# A target density of states near the Fermi level among crystals that contain indium

Calculations with LDA in CP2K search 9 crystals that contain indium for a density of states near the Fermi level of 0.22 states/eV per atom, within 0.01 states/eV per atom. One candidate is calculated at a time. The crystal structures had been relaxed with rev-vdW-DF2 before these calculations. For all candidates, the mean atomic mass is known in advance. The values are as follows.

```
candidate   structure  mean atomic mass (u)
VInGeC            R3m                  62.6
MnInPCl           R3m                  59.0
InB3N4          P-6m2                  25.4
InB3P2N2         P3m1                  29.7
Al2InBN4         P3m1                  29.5
GaInGe2Te5       P3m1                 107.5
GaInSbN           R3m                  80.1
InAgB2C2        P-3m1                  44.7
AlInB2N4         P3m1                  27.4
```

For crystals that contain indium, earlier results link a higher mean atomic mass with a higher density of states near the Fermi level in most cases. The choice of the next candidate followed this rule.

1. The search begins with VInGeC, which gives 0.33 states/eV per atom.
2. The result is too high. The next crystal, InB3P2N2, has a lower mean atomic mass of 29.7 u. It yields 0.22 states/eV per atom.

The crystal meets the condition. The search took two runs.